Locating a target lattice parameter a within crystals with the zinc-blende structure

The question is which of 8 crystals with the zinc-blende structure has a lattice parameter a equal to 5.71 Å to within 0.06 Å. Candidates are calculated one after another with PBE+SOC, using SIESTA. The mean atomic mass of each candidate is already known and is listed below.

```
candidate  mean atomic mass (u)
CsF                        76.0
MgTe                       76.0
GaP                        50.3
InN                        64.4
ZnO                        40.7
InAs                       94.9
MgS                        28.2
AlAs                       51.0
```

The choice is guided by earlier results for crystals with the zinc-blende structure: in these, the lattice parameter a is mostly larger where the mean atomic mass is higher.

1. For MgTe, the first crystal calculated, the lattice parameter a comes out as 6.54 Å.
2. Since the value exceeds the target, the search moves to a lower mean atomic mass. GaP, at 50.3 u, gives 5.54 Å.
3. Joining the last two results by a straight line gives a mean atomic mass of about 54.7 u for the target. The closest candidate left is AlAs, at 51.0 u, which yields 5.75 Å.

This crystal meets the criterion, which concludes the search.